Which biaxial strain in the (001) plane gives LiInTe2 (I-42d) the wanted maximum zone-centre phonon frequency without LO shift

Search for LiInTe2 (I-42d): at what biaxial strain in the (001) plane is the maximum zone-centre phonon frequency without LO shift equal to 274.60 cm⁻¹, within 3.00 cm⁻¹? Each run is a PBE calculation in GPAW. Runs are available only at 0, +1.5, +3 and +4.5 %.

The first run is at 0 %. It gives 309.94 cm⁻¹. The first run sat at an extreme setting and came out too high. That leaves settings on one side only. +3 % is next. It gives 280.27 cm⁻¹. That step was too small. The next run goes further, to +4.5 %. It gives 265.60 cm⁻¹. No available setting hits 274.60 cm⁻¹. Between +3 % and +4.5 % the result crosses the target, but both ends fall outside the tolerance. Nearest: +3 %, 280.27 cm⁻¹. Straight-line estimate: about +3.6 %.